Goal: find which of 11 crystals that contain titanium has a formation energy of -1.7103 eV/atom, within 0.1000 eV/atom. We calculate the formation energy one candidate at a time with LDA in Quantum ESPRESSO 7.5. Earlier calculations give the mean nearest-neighbour distance for all candidates, collected in this table.

| candidate | structure | mean nearest-neighbour distance (Å) |
|---|---|---|
| Sr2TiNbO6 | P4/mmm | 2.1028 |
| Ti3Cu2Ag | Pmmn | 2.5630 |
| TiVSi2 | Pmmm | 2.5196 |
| TiSi2 | Fddd | 2.5039 |
| Ti2RuMo | P4/mmm | 2.6402 |
| TiNbCN | P4/mmm | 2.1492 |
| La2TiFeS6 | Fm-3m | 2.3973 |
| Ti2N | CdI2 type | 2.0551 |
| TiNb5N6 | R32 | 2.1582 |
| MgTiO3 | R-3 | 1.8873 |
| Ti2C | Fd-3m | 2.0728 |

Earlier work on crystals that contain titanium suggests a rule of thumb: where the mean nearest-neighbour distance is larger, the formation energy is mostly higher too. We follow it here. We started with La2TiFeS6. Its formation energy comes out at -1.5672 eV/atom. The last result is above the target, so the search moves to a smaller mean nearest-neighbour distance. TiNb5N6, with 2.1582 Å, gives -1.6607 eV/atom. TiNb5N6 does it, with -1.6607 eV/atom. That is two runs in total.